### Crystals that contain zinc: screening for a target band gap

Our aim is a crystal with a band gap of 2.0 eV, within 0.1 eV, among 15 crystals that contain zinc. We calculate candidates one after the other with revPBE+D3 in SIESTA.

The candidates and their mean nearest-neighbour distances, known from earlier calculations, appear in the table.

| candidate | mean nearest-neighbour distance (Å) |
|---|---|
| ZnSe (zinc blende) | 2.440 |
| Mg2Zn3Te4Se (Imm2) | 2.632 |
| ZnBe2CdTe3Se (Cm) | 2.412 |
| ZnS (wurtzite) | 2.336 |
| Zn2CdTe3 (C222_1) | 2.694 |
| ZnPbTe2 (P-4m2) | 2.819 |
| MgZnO2 (P3m1) | 1.998 |
| ZnHg3Se4 (P-43m) | 2.518 |
| MgZn2Te2Se (P3m1) | 2.614 |
| Mg6ZnCdS8 (Cmmm) | 2.601 |
| ZnS (P6_3mc) | 2.336 |
| MgZnO2 (R3m) | 1.999 |
| Zn3Cd2Te4Se (Imm2) | 2.644 |
| ZnSiO3 (R32) | 1.850 |
| Zn3HgSe4 (P-43m) | 2.470 |

The search relies on earlier results for crystals that contain zinc, in which a larger mean nearest-neighbour distance mostly comes with a smaller band gap.

Our first calculation, for MgZnO2 (R3m), yields a band gap of 1.8 eV. To bring the value up, we take MgZnO2 (P3m1), a crystal with a smaller mean nearest-neighbour distance of 1.998 Å. The result is 2.0 eV. This crystal is the one the search looks for, so it ends here.